We sought the pressure at which the band gap of K2SeBr6 (Fm-3m) reaches 2.638 eV within 0.020 eV, using GLLB-SC calculations in GPAW 26.7.0. Prior to these calculations, the geometries were relaxed with r2SCAN. Calculations are available only at the following settings: 0, 1, 2 and 3 GPa.

An initial calculation at 3 GPa yields 2.506 eV.

The first run used the extreme setting and returned a value that was too low. This left settings on a single side of it, of which 2 GPa was tried next. The result was 2.628 eV.

The result is within the tolerance, so no further runs were required.